Among 11 indium vacancies, one with a defect formation energy of 1.351 eV, within 0.200 eV, is to be found. Candidates are calculated one by one with SevenNet-0 in SevenNet 0.13.0. For each candidate, the outward shift of the neighbours is available from earlier calculations, as listed here.

| candidate | crystal structure | defect | mean outward shift of neighbours (Å) |
|---|---|---|---|
| In3AsP2 | I-4m2 | In vacancy (next to 4 P), cell of 29 atoms | -0.289 |
| In2Ni3S2 | R-3m | In vacancy (8-fold site), cell of 27 atoms | 0.069 |
| AlIn5N6 | R3 | In vacancy (site 1 of 3), cell of 23 atoms | 0.345 |
| In2Ni9Sb | P4/mmm | In vacancy, cell of 47 atoms | -0.130 |
| In4TeSeS2 | – | In vacancy (next to 1 In, 1 S and 2 Te), sheet, cell of 31 atoms | -0.645 |
| Al5In2P7 | R3m | In vacancy (site 1 of 2), cell of 41 atoms | -0.422 |
| Al2GaInO6 | R3 | In vacancy, cell of 39 atoms | 0.108 |
| In4AsP2N | R3m | In vacancy (next to 1 N), cell of 31 atoms | 0.180 |
| InSbSe3 | – | In vacancy, sheet, cell of 34 atoms | -0.134 |
| Al3InO6 | R3 | In vacancy, cell of 39 atoms | 0.092 |
| Ga2In2AsP3 | Pmm2 | In vacancy (next to 2 As and 2 P), cell of 31 atoms | -0.408 |

For indium vacancies, earlier results suggest that the defect formation energy tends to be higher when the outward shift of the neighbours is larger. We let this guide the search.

1. Starting with the In vacancy in Al5In2P7, we find a defect formation energy of 2.252 eV.
2. We are above the target, so we move to the In vacancy in In4TeSeS2, with a smaller outward shift of the neighbours of -0.645 Å. Its result is 1.284 eV.

The result fits the target of 1.351 eV, so this is the crystal we wanted. In all, the search took two runs.